The aim is to find which of 8 crystals of space group F-43m that contain oxygen has a band gap of 2.990 eV, within 0.060 eV. The band gap is calculated for one candidate at a time with r2SCAN in Quantum ESPRESSO. The geometries were taken from earlier relaxations with PBEsol.

Known values of mean atomic mass for each candidate are given in the table.

```
candidate	mean atomic mass (u)
BaNaHfNbO6	52.77
BaNaZrNbO6	44.04
BaSrZnWO6	57.02
MgSc4ZnO8	28.39
BaSrHfTiO6	54.73
BaCaZrHfO6	54.31
TiSiO4	23.32
BaSrMnWO6	55.97
```

The choice was guided by earlier results for crystals of space group F-43m that contain oxygen, in which a higher mean atomic mass mostly comes with a smaller band gap.

The first candidate is BaCaZrHfO6, with a band gap of 3.948 eV. Because the result is too high, BaSrZnWO6 is calculated next, as its mean atomic mass of 57.02 u is higher. It gives 3.029 eV. This is the crystal being searched for, and the search ends after two runs.